## Finding the biaxial strain in the (0001) plane that sets the effective hole mass of B6PN5 (R3)

We wish to know the biaxial strain in the (0001) plane at which the effective hole mass of B6PN5 (R3) comes to 0.765 mₑ, give or take 0.004 mₑ. Calculations with PBE, carried out in CP2K 2026.2, will settle the question. All geometries were taken from earlier relaxations with PBEsol. Only the settings -3.6, -2.4, -1.2 and 0 % can be computed. Intermediate values are not available.

At 0 % the calculation gives 1.425 mₑ. The opening run, at an extreme setting, gave too high a value. That leaves settings on a single side. Next is −1.2 %, with a result of 0.782 mₑ. The direction was correct but the distance too small, so −2.4 % comes next, giving 0.764 mₑ. This is within the tolerance, so the search stops here.